# Which of the crystals of space group Pm has the wanted bulk modulus

Which of 11 crystals of space group Pm has a bulk modulus of 83.40 GPa, within 6.00 GPa? The bulk modulus is calculated for one candidate at a time with PBEsol in VASP 6.6.1.

Below is the mean nearest-neighbour distance for every candidate. These values were calculated earlier.

```
candidate     mean nearest-neighbour distance (Å)
AlGa3Sb2As2                                2.4980
Al2Ga2Sb3P                                 2.5188
Al3InP4                                    2.3822
Ga2In2SbAsP2                               2.4542
Al5GaN6                                    1.8960
Al3GaSb3P                                  2.5197
Al3GaSb3As                                 2.5659
Mg2ZnHgTe3Se                               2.6532
Ga2Sb2As3P                                 2.4562
Al4PN3                                     1.9477
HfSiGeSnO8                                 1.9025
```

For crystals of space group Pm, the bulk modulus mostly falls as the mean nearest-neighbour distance rises. Earlier results show this. The choice of the next candidate follows it.

Starting with Ga2In2SbAsP2 gives 62.11 GPa. The value falls short. Moving to a smaller mean nearest-neighbour distance, the next candidate is Al3InP4 (2.3822 Å). It gives 81.33 GPa. This crystal is the one sought. The search ends.